Finding a suitable volume per atom among crystals of the 2H-MoS2 type

One by one, 10 crystals of the 2H-MoS2 type are calculated with PBEsol in the unnamed code, with the goal of finding a volume per atom of 22.9 Å³ within 0.6 Å³. The following table gives the mean atomic mass, already available for all candidates.

| candidate | mean atomic mass (u) |
|---|---|
| HgI2 | 151 |
| SiSe2 | 62 |
| WSe2 | 114 |
| PbI2 | 154 |
| MoS2 | 53 |
| WS2 | 83 |
| PtSe2 | 118 |
| GeS2 | 46 |
| SiS2 | 31 |
| MoSe2 | 85 |

Earlier results give a useful pointer here: among crystals of the 2H-MoS2 type, those with a higher mean atomic mass tend, in most cases, to have a larger volume per atom as well.

A first calculation on HgI2 yields 32.4 Å³. As the value is too high, the next candidate should have a lower mean atomic mass. For MoSe2, with 85 u, the calculation gives 18.6 Å³. A linear estimate from the last two results suggests a mean atomic mass near 106 u. The closest remaining candidate is WSe2, with 114 u, which yields 18.7 Å³. Being below the target, this result leads us to PtSe2, which has a higher mean atomic mass of 118 u. The calculation returns 19.0 Å³. Taken together, the results so far and the rule that guided the search place the wanted crystal at a mean atomic mass between 118 u and 151 u. None of the untried candidates falls in that range, so the search ends here without a match. The closest result came from PtSe2, with 19.0 Å³.